Which of 8 crystals of space group Cm has a transverse speed of sound of 2.70 km/s, within 0.05 km/s? The transverse speed of sound is calculated with PET-MAD-S 1.6+D3(BJ) in UPET, one candidate at a time. The candidates are listed with their known mean atomic masses:

| candidate | mean atomic mass (u) |
|---|---|
| Al4SbAs2P | 51.31 |
| GaIn4Sb4P | 104.70 |
| Al2Ga2InP5 | 46.31 |
| YGa4InN6 | 47.22 |
| Al2Ga2InN5 | 37.83 |
| Al2Ga2InAs5 | 68.28 |
| Al3In3As2P4 | 58.26 |
| Al2Ga2InSb5 | 91.70 |

For crystals of space group Cm, a higher mean atomic mass has mostly been found together with a lower transverse speed of sound in earlier results. The next candidate was selected on this basis. First run, Al4SbAs2P: transverse speed of sound 3.22 km/s. Too high. Next is Al2Ga2InAs5, whose mean atomic mass is higher (68.28 u). Result: 2.78 km/s. The value exceeds the target. A higher mean atomic mass is chosen, that of Al2Ga2InSb5 (91.70 u), giving 2.25 km/s. No untried candidate lies between 68.28 u and 91.70 u in mean atomic mass, which is the range indicated for the wanted crystal by the results and the search rule. The search was therefore stopped after three runs. Closest value recorded: 2.78 km/s, for Al2Ga2InAs5.